**The share of As replaced by Sb that gives Al3As2P (Cm) a chosen Young's modulus**

For Al3As2P (Cm), the Young's modulus depends on share of As replaced by Sb. The aim is a value of 91 GPa, within 1 GPa. The calculations are done with PET-OMAD-S in UPET 0.3.1. The settings at which a calculation may be performed are restricted to 0, 25, 50 and 75 %.

At 75 %, the first run yields 83 GPa. The first value was too low. It came from a setting at the end of the range. Every other setting lies on the same side. We try 50 % and get 86 GPa.

A linear estimate puts the target near 8 %. The nearest setting available is 0 %. There the result is 96 GPa. Draw a straight line through the last two results. It meets the target near 25 %. The closest setting is 25 %, which gives 91 GPa. This is within the tolerance. The search ends here.